# A crystal with a given band gap among crystals of space group P6_3/mmc

The task is to find, among 8 crystals of space group P6_3/mmc, a crystal whose band gap is 2.117 eV within 0.020 eV. Each candidate is calculated in turn with PBEsol0, using PySCF. The geometries are those obtained by relaxing each crystal with PBE+D3(BJ).

The table below lists the mean atomic mass of every candidate, known beforehand.

\begin{tabular}{lr}
\hline
candidate & mean atomic mass (u) \\
\hline
WS2 & 82.65 \\
InS & 73.44 \\
InSe & 96.90 \\
SiC & 20.05 \\
WSe2 & 113.93 \\
InTe & 121.21 \\
GeC & 42.32 \\
MoSe2 & 84.63 \\
\hline
\end{tabular}

Earlier results for crystals of space group P6_3/mmc show that those with a higher mean atomic mass mostly have a smaller band gap. This guides the choice of the next candidate.

For the first candidate, WS2, the result is 2.051 eV. Too low, so we move to a lower mean atomic mass. For InS, with 73.44 u, the result is 2.116 eV. This crystal is the one sought, and the search ends.